The question here is at which biaxial strain in the (010) plane the volume per atom of Ca2SnSb (Amm2) reaches 29.2 Å³, within 0.1 Å³. I answered it with PBEsol calculations in VASP. Only a fixed set of settings could be run, namely 0, +0.8, +1.6 and +2.4 %.

A first run at 0 % resulted in 28.9 Å³.

The last result was too low, and because stretching a crystal usually gives it more volume, the following run used +1.6 %. It returned 29.5 Å³.

A linear estimate from the last two results puts the target near +0.80 %. I used the closest available setting, +0.8 %, which gave 29.2 Å³.

This is within the tolerance, so the search ended there after three runs.